Screening crystals of two elements for a required band gap

Target: a band gap of 0.82 eV, within 0.10 eV. Candidates: 10 crystals of two elements. Method: N12-SX in VASP 6.6.1, one crystal per run.

The table below lists the mean nearest-neighbour distance of each candidate, taken from earlier calculations.

<table>
<tr><th>candidate</th><th>mean nearest-neighbour distance (Å)</th></tr>
<tr><td>Si3N4 (P6_3/m)</td><td>1.72</td></tr>
<tr><td>GaAs (zinc blende)</td><td>2.46</td></tr>
<tr><td>ZnTe (rock salt)</td><td>2.84</td></tr>
<tr><td>PbSe (zinc blende)</td><td>2.97</td></tr>
<tr><td>TiO2 (rutile)</td><td>1.94</td></tr>
<tr><td>WO3 (P4/nmm)</td><td>1.83</td></tr>
<tr><td>Al2Ru (Fddd)</td><td>2.57</td></tr>
<tr><td>AlTe (rock salt)</td><td>2.87</td></tr>
<tr><td>TaP (WC type)</td><td>2.53</td></tr>
<tr><td>TiTa (CsCl type)</td><td>2.85</td></tr>
</table>

In earlier results for crystals of two elements, candidates with a larger mean nearest-neighbour distance mostly showed a smaller band gap. That trend guides the selection here.

First up is AlTe, with a calculated band gap of 0.00 eV.

That is below the target, so the next candidate should have a smaller mean nearest-neighbour distance: Al2Ru, whose mean nearest-neighbour distance is 2.57 Å. It gives 0.76 eV.

That meets the requirement, and this crystal is the one the search was after. The search took two runs.